The question is which strain along [100] under uniaxial stress gives Cu3AuGe4 (P2/m) a mean nearest-neighbour distance of 2.4645 Å, within a tolerance of 0.0020 Å. Each step is a calculation with PBEsol, carried out in GPAW 26.7.0. Runs are available at -3, -1.5, 0, +1.5 and +3 % and at no other settings.

Starting at +1.5 %, the calculation returns 2.4962 Å.

It is known that stretching a crystal usually moves its atoms apart. Since the value found so far is too high, the search shifts accordingly to 0 %, where the result is 2.4908 Å.

That moved in the right direction without quite getting there, and a run further on at -3 % gives 2.4647 Å.

With that, the target of 2.4645 Å is met within the tolerance, and three runs turned out to be enough.